This section finds the strain along [001] under uniaxial stress that gives AlGaInSb3 (Imm2) a transverse strain of -0.253 %. The tolerance is 0.030 %. PBE+D3 calculations in CP2K 2026.2 are used. The available settings are -1, -0.5, +0.5 and +1 %. No other settings can be run.

The search begins at -1 %, which gives 0.337 %. The current result is too high. It is known that a crystal that is stretched in one direction usually shrinks across it. This points to -0.5 %, which gives 0.169 %. The direction was right, the step too short. We continue to +1 % and get -0.318 %. The target lies between the results at -0.5 % and +1 %. The next run is at +0.5 %, between the two. It gives -0.158 %. +0.5 % and +1 % are neighbours, and the target of -0.253 % falls between their results. Neither is within the tolerance. No setting meets the target. The nearest result is -0.318 %, from +1 %. Linear interpolation puts the target at about +0.80 %.

Runs, in the order they were made:

```
strain (%)  transverse strain (%)
-1                          0.337
-0.5                        0.169
1                          -0.318
0.5                        -0.158
```